# Identification of a crystal with a target mean nearest-neighbour distance among crystals that contain selenium

A crystal with a mean nearest-neighbour distance of 2.38 Å, within 0.02 Å, was searched for among 13 crystals that contain selenium. To this end, the mean nearest-neighbour distance was computed with VASP 6.6.1, using PBEsol, for one candidate at a time. The table below summarizes the mean atomic mass of the candidates, which was known prior to the search.

| candidate | structure | mean atomic mass (u) |
|---|---|---|
| Zn6Te3SeS2 | P31m | 76.5 |
| NbFeSe2O2 | Cmmm | 56.4 |
| Al4P2TeSe | Fmm2 | 47.1 |
| Hg2Pb4SeS5 | P3m1 | 122.4 |
| BiP3Te4Se2 | Imm2 | 97.0 |
| Zn4TeSeS2 | Pm | 66.5 |
| GaIn3Se4 | I422 | 91.3 |
| SnSe2 | I-42d | 92.2 |
| SnBiSbSe4 | R3m | 109.3 |
| Mg4Te3Se | P3m1 | 69.9 |
| ZnCd4Se5 | I-4m2 | 91.0 |
| ScInSe3 | P6_3/mmc | 79.3 |
| Ca2Zr2Te3Se3 | Amm2 | 88.2 |

Earlier results for crystals that contain selenium show that those with a higher mean atomic mass mostly have a larger mean nearest-neighbour distance. This trend was used to guide the choice of candidates.

For BiP3Te4Se2, the first candidate, the mean nearest-neighbour distance was calculated as 2.79 Å. A crystal with a lower mean atomic mass was required, since the result was too high. For NbFeSe2O2, with 56.4 u, the calculation yielded 2.16 Å. A straight line through the last two results put the target at a mean atomic mass of about 70.6 u. Of the candidates left, Mg4Te3Se came nearest, at 69.9 u, and gave 2.70 Å. According to a linear estimate, the target corresponded to a mean atomic mass of about 61.9 u. The next candidate was Zn4TeSeS2 (66.5 u), which gave 2.37 Å. With this value, the crystal sought was found, and no further candidates were examined.